Using vdW-DF-cx in SIESTA, I look for the biaxial strain in the (110) plane at which SrF2 (fluorite) reaches a strain normal to the plane of -0.6 %, within 0.1 %. The settings I can compute are limited to -1.5, -0.75, +0.75 and +1.5 %.

At +1.5 %, the result is -1.3 %. Result so far: too low. It is known that a crystal that is stretched in a plane usually gets thinner across it, which points to -0.75 %. That run gives 0.7 %.

From a straight line through the last two points, the target lies at roughly +0.71 %. I use +0.75 % and get -0.7 %. It matches the target of -0.6 % within the tolerance. Search complete.